I ask which of 12 crystals that contain oxygen has a volume per atom of 12.8 Å³, within 0.3 Å³, and calculate the volume per atom one candidate at a time with MACE-MPA-0 in MACE.

Below, the candidates are listed with their mean atomic mass, which is already known.

```json
[
  {"candidate": "MgCd2Sn3O6", "structure": "P3m1", "mean atomic mass (u)": 58.4},
  {"candidate": "NaLiBi2O6", "structure": "Cmmm", "mean atomic mass (u)": 54.4},
  {"candidate": "Mg3ZnO4", "structure": "Pm-3m", "mean atomic mass (u)": 25.3},
  {"candidate": "BaHfSi3O9", "structure": "P-6c2", "mean atomic mass (u)": 38.9},
  {"candidate": "CsTi2BiO6", "structure": "P4/mmm", "mean atomic mass (u)": 53.4},
  {"candidate": "LaTiSO6", "structure": "P312", "mean atomic mass (u)": 35.0},
  {"candidate": "HfSi2Ge4SnO16", "structure": "Cm", "mean atomic mass (u)": 37.5},
  {"candidate": "LaOF", "structure": "P4/nmm", "mean atomic mass (u)": 58.0},
  {"candidate": "HfRuSn2O6", "structure": "I4/m", "mean atomic mass (u)": 61.3},
  {"candidate": "Zr2SnPb3O9", "structure": "Cmmm", "mean atomic mass (u)": 71.1},
  {"candidate": "HfSiGe2O8", "structure": "C2", "mean atomic mass (u)": 40.0},
  {"candidate": "LaNbAlPbO6", "structure": "F-43m", "mean atomic mass (u)": 56.2}
]
```

Earlier results for crystals that contain oxygen show that those with a higher mean atomic mass mostly have a larger volume per atom. I use this trend to guide the choice of the next candidate. I start with NaLiBi2O6, whose volume per atom comes out as 13.7 Å³. The value lies above the target, so I select CsTi2BiO6, with a lower mean atomic mass of 53.4 u. I find 12.8 Å³. I therefore take this crystal as the one I was looking for, since its result meets the target within the tolerance. In total I made two runs.